## Selecting from crystals of space group Imm2 by estimated Vickers hardness

Among 15 crystals of space group Imm2, the aim is an estimated Vickers hardness of 5.32 GPa within 0.20 GPa. Candidates are calculated one after another with MACE-MPA-0 in MACE. Known values of formation energy, from earlier calculations, are collected in the table below for all candidates.

```
candidate    formation energy (eV/atom)
Ga3SbP2                           -0.32
Ge9Sn                              0.02
GaIn2Sb3                          -0.13
Al3Ga2Sb4As                       -0.20
Si4Ge3Sn3                          0.10
Al3Ga2AsP4                        -0.52
GeSn3C2                            0.61
AlGaBP3                           -0.27
Al3SbAsP                          -0.38
B3SbAsP                            0.07
In3AsP2                           -0.24
Al3Ga2AsN4                        -0.78
Al4InAs2P3                        -0.49
In2BAsP2                          -0.04
Al4GaP5                           -0.59
```

For crystals of space group Imm2, earlier results point to a trend: a higher formation energy mostly comes with a lower estimated Vickers hardness. The choice of candidates follows it. Starting with B3SbAsP, the calculation gives 9.48 GPa. Since the result is too high, the next candidate has a higher formation energy. GeSn3C2, with 0.61 eV/atom, gives 5.27 GPa. The target of 5.32 GPa is met within the tolerance by this crystal, and no further candidates are needed.